Selecting from point defects in crystals that contain molybdenum by change in volume per atom

Among 10 point defects in crystals that contain molybdenum, we look for one with a change in volume per atom of −1.985 %, within 0.100 %. The change in volume per atom is calculated with PBE+D3(BJ) in the unnamed code for one candidate after another.

The distance to the site's neighbours of each candidate is known from earlier calculations and is listed below.

```
candidate	crystal structure	defect	mean distance to neighbours (Å)
MoTe2	P2_1/m	Sb-doped, cell of 24 atoms	2.7436
WMoTe4	P2_1/m	12.5% P	2.4810
NbMo3S8	Pmm2	3.12% P	2.4274
Mo4TeSe4S3	Pm	P-doped, cell of 24 atoms	2.4169
W3MoS8	Imm2	Sb-doped, cell of 48 atoms	2.5455
MoSe2	R3m	P-doped, −0.75% biaxial strain in the (0001) plane, cell of 36 atoms	2.4160
NbMoS4	P-6m2	Sb-doped, +3% biaxial strain in the (0001) plane, cell of 24 atoms	2.6106
NbMo3Se8	P-6m2	Sc-doped, cell of 48 atoms	2.6186
Nb2WMoS8	Pmm2	P-doped, cell of 24 atoms	2.4388
WMo3S8	Pmm2	As-doped, cell of 24 atoms	2.5288
```

To choose the next candidate, we use a trend seen in earlier results for point defects in crystals that contain molybdenum: where the distance to the site's neighbours is larger, the change in volume per atom is mostly larger as well.

The first candidate is P-doped Mo4TeSe4S3, and its change in volume per atom comes out as −1.555 %. Too high, then, and so the next candidate should have a smaller distance to the site's neighbours. We take P-doped MoSe2 (2.4160 Å) and find −1.985 %. This crystal meets the requirement, which completes the search.